## Targeting a prescribed volume per atom of AlGaCu2O4 (P-3m1) via the biaxial strain in the (0001) plane

The target is a volume per atom of 10.66 Å³ ± 0.03 Å³ for AlGaCu2O4 (P-3m1). The biaxial strain in the (0001) plane is varied and each setting is evaluated with optB88-vdW in VASP 6.6.1. Calculations are available only at the following settings: -0.8, 0, +0.8 and +1.6 %.

The first run, at 0 %, gives 10.71 Å³.

The current value is too high. Since stretching a crystal usually gives it more volume, the next run uses -0.8 % and gives 10.57 Å³. The target of 10.66 Å³ falls between the results of the adjacent settings -0.8 % and 0 %, and neither result lies within the tolerance, so no setting qualifies. The best available is 0 %, giving 10.71 Å³. Interpolating linearly gives an estimate of about -0.29 %.